What pressure brings the Fermi velocity of IrSn2 (fluorite) to a target value

Which pressure brings the Fermi velocity of IrSn2 (fluorite) to 8.538 ×10⁵ m/s, give or take 0.020 ×10⁵ m/s? The calculations below, done with SCAN in VASP, settle it. As for the grid, it covers 0, 1, 2 and 4 GPa and nothing in between, since no other settings could be run.

First try: 0 GPa, which gives 8.322 ×10⁵ m/s.

With the first run at the end of the range already too low, the search could only move one way. Running 2 GPa gave 8.536 ×10⁵ m/s. That matches 8.538 ×10⁵ m/s within tolerance, so the search is done.